Tuning the Fermi velocity of TiRu (CsCl type) by pressure

For TiRu (CsCl type), we want the pressure at which its Fermi velocity equals 6.85 ×10⁵ m/s within 0.01 ×10⁵ m/s. Runs with PBE in CP2K 2026.2 settle this. Calculations were possible only at 0, 2, 4 and 6 GPa.

At 0 GPa, the first calculation gives 6.63 ×10⁵ m/s. Because the starting setting was already at the edge of the range, a result that is too low leaves the search with only one direction to move in. Trying 2 GPa next gives 6.71 ×10⁵ m/s.

The straight line through the last two points meets the target at roughly 5.5 GPa. At 6 GPa, the closest available setting, the result is 6.85 ×10⁵ m/s. With this result inside the tolerance, we can stop the search.

The table below lists all the runs described above, in the order in which they were made.

| pressure (GPa) | mean Fermi velocity (×10⁵ m/s) |
|---|---|
| 0 | 6.63 |
| 2 | 6.71 |
| 6 | 6.85 |